This section determines, by PBE calculations in Quantum ESPRESSO 7.5, the share of Sn replaced by Pb that brings the mean nearest-neighbour distance of LaSn3 (Cu3Au type) to 3.52 Å with a tolerance of 0.01 Å. The set of permitted settings is limited to 0, 33.3, 66.7 and 100 %, and any run must use one of these.

At 0 %, the starting point, the result is 3.41 Å.
The first run was made at one end of the range of settings, and its value came out too low. Only settings on one side of it therefore remain, so 33.3 % was run next, giving 3.45 Å.
The last two points, joined by a straight line, meet the target at around 92 %. Taking the nearest available setting, 100 %, the result is 3.52 Å.
With this the target of 3.52 Å is met to within tolerance, and no further runs are needed.